### Finding the pressure at which Sc8AlInN10 (R-3m) has the required band gap

This section looks for the pressure at which the band gap of Sc8AlInN10 (R-3m) is 0.340 eV, within 0.004 eV. All runs use PBE in Quantum ESPRESSO. The accessible settings are limited to 0, 3, 6, 9 and 12 GPa, and no intermediate values can be run.

At 3 GPa, the first run gives 0.319 eV. The result lies below the target, but one run cannot tell which way to move. At 6 GPa, the second run gives 0.297 eV. The last two runs, joined by a straight line, put the target near 0.1 GPa. 0 GPa is the closest available setting and gives 0.339 eV. This is within the tolerance of the target, and the search ends.